This search determines the biaxial strain in the (001) plane that brings the mean nearest-neighbour distance of MoSiC2 (P-4m2) to 1.941 Å (tolerance 0.001 Å). Each run is a PET-OMat-S calculation in UPET. Runs are available only at 0, +1, +2 and +3 %.

The first run, at +2 %, gives 1.947 Å. Because stretching a crystal usually moves its atoms apart, a value that is too high calls for a move toward 0 %. That run gives 1.935 Å. A linear estimate from the last two runs puts the target near +1.0 %. The closest setting available is +1 %, and it yields 1.941 Å. The result matches the target of 1.941 Å within the tolerance, so the search stops after three runs.